Here I determine, with PBEsol calculations in VASP 6.6.1, the pressure at which Cs2Pb2I3Br3 (Pmmm) has a band gap of 0.77 eV within 0.02 eV. My calculations cover 0, 0.5, 1 and 2 GPa and nothing else.

My first run is at 0 GPa and yields 1.11 eV. At the extreme setting used first, the computed value is too high. The remaining settings lie on a single side, and 0.5 GPa is taken next. It gives 1.01 eV. Drawing a straight line through the last two results, I expect the target at about 1.70 GPa. At 2 GPa, the nearest setting, I get 0.76 eV. This falls within the tolerance, so I ended the search.